## WSe2 (single layer) and the share of Se replaced by S needed for a target mean nearest-neighbour distance

At which share of Se replaced by S does the mean nearest-neighbour distance of WSe2 (single layer) reach 2.459 Å, within 0.006 Å? Calculations with PBE in CP2K 2026.2 answer this. Each candidate setting must come from this list: 0, 33.3, 50, 83.3 and 100 %.

The first run, at 0 %, gives 2.551 Å. No setting lies past the first one, and that first run gives a value that is too high. The search therefore turns to the remaining side and tries 33.3 %, which produces 2.475 Å.

The direction is right, the distance not yet. At 50 %, the value is 2.460 Å. This one is within the tolerance, and the search finishes.